# Worked problem: a target band gap among crystals that contain lithium

Sought is a crystal among 9 crystals that contain lithium whose band gap lies within 0.10 eV of 1.23 eV. Calculations use LDA in FLEUR MaX-R8.1, one candidate after another. The crystal structures were relaxed beforehand with another method, PBEsol. For all candidates, the mean atomic mass is given below:

```
candidate	structure	mean atomic mass (u)
LiCrO2	R-3m	22.73
KLiSe	P4/nmm	41.67
CaLiP	P-62m	26.00
Li2Mg2BiAs	P-4m2	57.73
Li2AgSn	F-43m	60.12
LiSc2Rh	Heusler	49.94
SrLiP	P-62m	41.84
Li6IBrCl4	Cmmm	32.52
LiGa2Ir	Heusler	84.65
```

For crystals that contain lithium, earlier results suggest that a higher mean atomic mass mostly comes with a smaller band gap. The candidates are picked with this in mind. Candidate one, KLiSe, has a band gap of 2.44 eV. Since the value is too high, the search moves to a higher mean atomic mass. The choice is Li2Mg2BiAs (57.73 u), which gives 0.47 eV. From the last two results, a linear estimate points to a mean atomic mass of about 51.53 u. Of the remaining crystals, LiSc2Rh, at 49.94 u, is nearest. It gives 0.00 eV. Against the rule of thumb, LiSc2Rh moved the value away from the target. The mean atomic mass alone does not decide, and the search goes on. To bring the value up, SrLiP is taken next, since its mean atomic mass is lower (41.84 u). The result is 1.17 eV. This is the crystal that was looked for, so the search ends here.